## Tuning the density of BaZr2PbO6 (P4/mmm) by varying the strain along [100] under uniaxial stress

For BaZr2PbO6 (P4/mmm), the strain along [100] under uniaxial stress was varied to bring the density to 7.151 g/cm³, within 0.008 g/cm³. Each run was a PBEsol calculation in VASP. We were able to run the calculations at -2, -1, 0, +1 and +2 % and at no other settings.

The search began at 0 %, with a result of 7.170 g/cm³. At this point the value was too high. From physics, stretching a crystal usually lowers its density. Following this, +2 % was run next and gave 7.089 g/cm³. Because the target lay between the values at 0 % and +2 %, the next run was placed at +1 %, in between, and it gave 7.130 g/cm³. No setting met the tolerance. Neighbouring settings 0 % and +1 % gave results on either side of 7.151 g/cm³, yet both were too far from it. Of the two, 0 % came closest with 7.170 g/cm³. Interpolating linearly between them gave an estimate of about +0.5 %.